Among 13 films with (010) faces, the aim is one with an ionisation energy of 3.51 eV, give or take 0.10 eV. The ionisation energy is calculated with LDA in GPAW 26.7.0 for one candidate after another. These values rest on structures that had already been relaxed with a different method, PBE.

For every candidate, the band gap is known from previous calculations:

```
candidate         crystal structure                     film  band gap (eV)
Ba3Cd2Sb4(010)                 C2/m                    4.9 Å           0.42
BiSeCl(010)                    Pnma                    8.3 Å           1.94
ZrO2(010)                         –   10 Å, O at the surface           3.04
Ge3TeSeS(010)                    Cm                    4.0 Å           1.08
Zr2SeO3(010)                      –  10 Å, Se at the surface           1.70
Al4GaAsP4(010)                   Cm                    7.9 Å           1.25
SiGe(010)                      Amm2          5.9 Å, H-capped           1.31
ZnBe3TeSe2S(010)                 Cm                   15.2 Å           1.69
AlGa3AsP3(010)                   Cm                    9.8 Å           0.91
Si2GeN4(010)                 P2_1/m                    7.5 Å           0.89
GeSnSb2Te5(010)                  Cm                   12.4 Å           0.54
Zr2SO3(010)                       –   10 Å, S at the surface           2.09
ZnCdHgTe3(010)                 Imm2                    9.2 Å           0.96
```

Among films with (010) faces, a larger band gap has mostly gone together with a higher ionisation energy in earlier results, and that pattern guides the search.

1. First up is AlGa3AsP3(010), with a result of 5.52 eV.
2. Too high, then. Next is Ba3Cd2Sb4(010), whose band gap of 0.42 eV is smaller, and it yields 3.49 eV.

This crystal fits, and the search ends here.